Which biaxial strain in the (0001) plane gives ZnS (P6_3mc) the mean nearest-neighbour distance we want

This search looks for the biaxial strain in the (0001) plane that gives ZnS (P6_3mc) a mean nearest-neighbour distance of 2.330 Å, within 0.002 Å. All runs use PBE in GPAW. Runs can only be done at the following settings: -3, -2, -1 and 0 %.

At -3 %, the first calculation gives 2.319 Å. Running -1 % next gives 2.342 Å. The choice of side comes from the fact that stretching a crystal usually moves its atoms apart, and the value before it was too low. From a straight line through the last two points, the target should be at roughly -2.0 %. At -2 %, the nearest setting, we get 2.330 Å. This is close enough to the target of 2.330 Å, which ends the search after three runs.